Aim: among 9 crystals that contain beryllium, find one with a band gap of 5.745 eV, within 0.200 eV. Candidates are calculated one by one with LDA (VWN) in FLEUR MaX-R8.1. All crystal structures had been relaxed with another method, PBE+D3(BJ), before these runs. Already known for all candidates is the mean atomic mass:

| candidate | structure | mean atomic mass (u) |
|---|---|---|
| Be2BiCl | P3m1 | 65.61 |
| Be2PI | P3m1 | 43.97 |
| Be2BiBr | P3m1 | 76.73 |
| Be2BiI | P3m1 | 88.48 |
| Be2AsI | P3m1 | 54.96 |
| BeCl2 | CdI2 type | 26.64 |
| BeSnS2 | Cm | 47.96 |
| Be2SbI | P3m1 | 66.67 |
| BeBr2 | Ibam | 56.27 |

For crystals that contain beryllium, earlier results suggest that the band gap is mostly smaller where the mean atomic mass is higher, so the choice follows the mean atomic mass.

1. The search starts with Be2PI, which gives 1.423 eV.
2. To go up, the next choice is BeCl2, whose mean atomic mass of 26.64 u is lower. It gives 5.621 eV.

The result meets the target of 5.745 eV, which ends the search with this crystal.